The question was at which biaxial strain in the (001) plane the Fermi velocity of Al2Mo (P4/mmm) reaches 3.99 ×10⁵ m/s, within 0.02 ×10⁵ m/s. I answered it with PBE calculations in SIESTA. Runs are possible at -1.5, -0.75, 0, +0.75 and +1.5 % and at no setting in between.

I started at 0 %, which gave 4.16 ×10⁵ m/s. Since the value was too high and a single run gives no direction, I tried +0.75 % next and got 4.07 ×10⁵ m/s. The last two runs, joined by a straight line, point to roughly +1.42 %. I used +1.5 %, the closest available, and it gave 3.99 ×10⁵ m/s. That was close enough, so the search ended after three runs.